Selecting from crystals of space group C2 by band gap

The aim is to find which of 12 crystals of space group C2 has a band gap of 2.467 eV, to within 0.200 eV. The band gap is calculated for one candidate at a time with HSE06@PBE in GPAW. The geometries come from an earlier relaxation with PBE.

The candidates are listed below with their mean atomic mass, which is already known.

| candidate | mean atomic mass (u) |
|---|---|
| HfAg2WO6 | 67.4 |
| HfSiGe2O8 | 40.0 |
| GaTlTeSe | 120.2 |
| Y2TaNbO8 | 48.3 |
| Zr2HfO6 | 50.8 |
| Si3Pb2C5 | 55.9 |
| Sn3Se2O4 | 64.2 |
| SiGe3S8 | 41.9 |
| Al2B3Sb5 | 69.5 |
| K2Hg3Ge2Te8 | 123.1 |
| Ge3Sn3N8 | 49.0 |
| LuYSi2O7 | 39.3 |

The choice is guided by earlier results for crystals of space group C2: in these, the band gap is mostly smaller where the mean atomic mass is higher.

The search starts with GaTlTeSe, which gives 0.608 eV.

This is too low, so a crystal with a lower mean atomic mass is tried next: Al2B3Sb5, whose mean atomic mass is 69.5 u. It gives 1.186 eV.

The value is below the target. The next candidate has a lower mean atomic mass: Zr2HfO6, at 50.8 u, which gives 6.086 eV.

Drawing a straight line through the two latest results gives a mean atomic mass of about 64.6 u. Sn3Se2O4, with 64.2 u, is the nearest of those remaining and gives 1.647 eV.

Too low, so Si3Pb2C5 is chosen next for its lower mean atomic mass of 55.9 u. Its result is 2.468 eV.

The search is complete after five runs, as this is the crystal sought.